# The energy above the bulk of single layers: selection of a crystal with the wanted value

Which of 13 single layers has an energy above the bulk of 0.19 J/m², within 0.01 J/m²? Candidates are calculated one after another with PBE+D4 in CP2K.

From previous calculations, the mean nearest-neighbour distance is available for each candidate. These values are given below.

```json
[
  {"candidate": "Bi3SbTe6", "mean nearest-neighbour distance (Å)": 3.0691},
  {"candidate": "CdCl2", "mean nearest-neighbour distance (Å)": 2.6603},
  {"candidate": "InSbSe3", "mean nearest-neighbour distance (Å)": 2.7774},
  {"candidate": "Bi2SbAsTe5Se", "mean nearest-neighbour distance (Å)": 2.9556},
  {"candidate": "Bi2Sb2Te3Se3", "mean nearest-neighbour distance (Å)": 2.9235},
  {"candidate": "AlGaCl6", "mean nearest-neighbour distance (Å)": 2.3426},
  {"candidate": "Hg2PBr", "mean nearest-neighbour distance (Å)": 2.5863},
  {"candidate": "Bi4Te2Se3S", "mean nearest-neighbour distance (Å)": 2.9364},
  {"candidate": "GaSe", "mean nearest-neighbour distance (Å)": 2.4619},
  {"candidate": "BiSbTe2Se", "mean nearest-neighbour distance (Å)": 2.9894},
  {"candidate": "In2Te3", "mean nearest-neighbour distance (Å)": 2.9370},
  {"candidate": "BiSbTe3", "mean nearest-neighbour distance (Å)": 3.0558},
  {"candidate": "GaSbTeSe2", "mean nearest-neighbour distance (Å)": 2.7710}
]
```

Earlier results for single layers show that those with a larger mean nearest-neighbour distance mostly have a higher energy above the bulk. This is used to guide the choice of candidates. InSbSe3 is calculated first, giving 0.39 J/m². This is too high, so a crystal with a smaller mean nearest-neighbour distance is taken next: GaSe, with 2.4619 Å. It gives 0.35 J/m². Too high. A smaller mean nearest-neighbour distance is chosen next, that of AlGaCl6 (2.3426 Å), which yields 0.19 J/m². With 0.19 J/m², AlGaCl6 meets the target of 0.19 J/m². In all, three runs were made.